## Which of the crystals that contain tantalum has the maximum zone-centre phonon frequency without LO shift we need

The question was which of these 13 crystals that contain tantalum reaches a maximum zone-centre phonon frequency without LO shift of 784.37 cm⁻¹, give or take 20.00 cm⁻¹. I worked through them one by one with SevenNet-0 in SevenNet 0.13.0. For each candidate, the mean nearest-neighbour distance is known from calculations done before:

\begin{tabular}{lrr}
\hline
candidate & structure & mean nearest-neighbour distance (Å) \\
\hline
TaPb2BiO6 & Fm-3m & 2.234 \\
Y2TaNbO8 & P2 & 1.993 \\
TaNb2C3 & P-3m1 & 2.236 \\
HfTaCrN3 & Imm2 & 2.120 \\
Hf2Ta5C7 & I4/mmm & 2.242 \\
TaPO & P2\_1/c & 2.173 \\
TiTa & Cmmm & 2.837 \\
TaCo6Mo & P4/mmm & 2.554 \\
Ta3Pd8Si & P-6m2 & 2.623 \\
BaSrDyTaO6 & F-43m & 2.227 \\
LiTa2AgO6 & Cmmm & 2.097 \\
Li2TaNbO6 & C2 & 2.008 \\
YTaO4 & P-4m2 & 2.138 \\
\hline
\end{tabular}

Among crystals that contain tantalum, a larger mean nearest-neighbour distance has mostly gone with a lower maximum zone-centre phonon frequency without LO shift in earlier results. I let that steer which candidate to try.

First up was TiTa, at 132.40 cm⁻¹. That was too low. I tried TaPO next, with a mean nearest-neighbour distance of 2.173 Å, which is smaller, and found 589.43 cm⁻¹. As the last result was too low, the search moved to a smaller mean nearest-neighbour distance and took Y2TaNbO8 (1.993 Å), giving 774.44 cm⁻¹. So this is the crystal I was looking for, and I stopped after three runs.